We look for a crystal among 8 films that contain magnesium whose ionisation energy is 5.73 eV, to within 0.04 eV. Candidates are calculated one by one with PBEsol+D3(BJ) in SIESTA. The crystal structures were relaxed beforehand with a different method, PBE.

Earlier calculations give the band gap for every candidate, as shown in the following table.

\begin{tabular}{lrrr}
\hline
candidate & crystal structure & film & band gap (eV) \\
\hline
MgSnAs2(110) & I-42d & 6.5 Å & 0.49 \\
MgZn2CdO4(11-20) & P3m1 & 5.0 Å & 1.64 \\
MgZn3Se2S2(11-20) & P3m1 & 6.0 Å & 2.65 \\
MgBe3O4(010) & Cm & 7.1 Å & 4.27 \\
Mg2SeS(11-20) & R3m & 8.3 Å & 2.94 \\
MgZn3O4(11-20) & P3m1 & 8.2 Å & 1.79 \\
Mg2ZnO3(010) & Immm & 8.5 Å & 2.55 \\
MgPbO2(100) & P4/nmm & 6.4 Å & 2.10 \\
\hline
\end{tabular}

We rely on a trend seen in earlier results for films that contain magnesium. Those with a larger band gap mostly have a higher ionisation energy.

The first candidate is MgBe3O4(010), whose ionisation energy comes out at 5.91 eV. Since the result exceeds the target, the next choice is Mg2SeS(11-20), whose band gap of 2.94 eV is smaller. It yields 6.20 eV. Contrary to the rule of thumb, Mg2SeS(11-20) takes us further from the target. The band gap clearly does not decide everything, and we carry on. Since the result exceeds the target, the next choice is MgZn2CdO4(11-20), whose band gap of 1.64 eV is smaller. It yields 5.72 eV. This crystal meets the target of 5.73 eV, and the search stops after three runs.